The search is for one of 15 crystals that contain rubidium with a formation energy of −1.941 eV/atom, give or take 0.080 eV/atom. Each candidate is calculated in turn with r2SCAN in the unnamed plane-wave code. We can start from earlier results, which give the following values of mean nearest-neighbour distance for the candidates.

```
candidate          structure  mean nearest-neighbour distance (Å)
RbSnI3      cubic perovskite                                 3.36
RbYSeO                  Pmm2                                 2.48
Rb3Cr2Cl9           P6_3/mmc                                 2.57
RbTaO3                  Amm2                                 2.11
RbFeBr4               P4/mmm                                 2.75
RbYTe2              P6_3/mmc                                 3.25
Rb2KTa3O9               P3m1                                 2.12
Rb2PbO2           P2_12_12_1                                 2.41
Cs2RbPb3I9             P-3m1                                 3.42
RbKNb2O6                 R3m                                 2.07
RbBi2            cubic Laves                                 3.61
RbMg2AsSe              I-4m2                                 2.67
Rb2SnCl6               Fm-3m                                 2.70
RbBiO2                  R-3m                                 2.56
Rb2TaNbO6             P4/mmm                                 2.18
```

For crystals that contain rubidium, earlier results show that mean nearest-neighbour distance and formation energy tend to rise together: a larger mean nearest-neighbour distance mostly means a higher formation energy. We use this to pick the next candidate. Our first calculation, for RbYTe2, gives −1.674 eV/atom. The value lies above the target. A crystal with a smaller mean nearest-neighbour distance should help, so RbFeBr4 (2.75 Å) is next, giving −1.159 eV/atom. Contrary to the rule of thumb, RbFeBr4 takes us further from the target. The mean nearest-neighbour distance is clearly not the whole story, but the search continues. A smaller mean nearest-neighbour distance should lower the result. Candidate Rb2TaNbO6 (2.18 Å) gives −2.754 eV/atom. Drawing a straight line through the last two points suggests a mean nearest-neighbour distance of roughly 2.47 Å. The nearest remaining candidate is RbYSeO (2.48 Å), which gives −2.192 eV/atom. A straight line through the last two results puts the target at a mean nearest-neighbour distance of about 2.61 Å. Of the crystals left, Rb3Cr2Cl9 comes closest, at 2.57 Å, and it gives −1.903 eV/atom. That settles it: this crystal is the one we were after.